# Searching among crystals that contain germanium for a set value of minimum direct gap

Among 11 crystals that contain germanium, which one has a minimum direct gap of 4.38 eV? The tolerance is 0.20 eV. Candidates are calculated one after another with PBE0 in PySCF 2.15.1. The crystal structures were relaxed beforehand with r2SCAN. Each candidate's mean atomic mass is already known. The table below shows these values.

| candidate | structure | mean atomic mass (u) |
|---|---|---|
| SiGeO4 | Cmmm | 27.5 |
| SiGe3 | P3m1 | 61.5 |
| SiGeO4 | F-43m | 27.5 |
| SiGe2Sn | Cm | 73.0 |
| SiGe | Ama2 | 50.4 |
| SiGe3 | P-6m2 | 61.5 |
| KGeI3 | cubic perovskite | 98.5 |
| TiGeO4 | F-43m | 30.7 |
| GeSnO4 | F-43m | 42.6 |
| Si3Ge4Sn | Pmm2 | 61.7 |
| Si7Ge | Amm2 | 33.7 |

Among crystals that contain germanium, a higher mean atomic mass mostly goes with a smaller minimum direct gap. The search uses this rule to choose the next candidate. We start with SiGeO4 (Cmmm). The calculation gives 5.68 eV. Too high, so we move to a higher mean atomic mass. The candidate is GeSnO4, at 42.6 u. The calculation yields 4.44 eV. This matches the target of 4.38 eV within the tolerance. It is the crystal that was sought.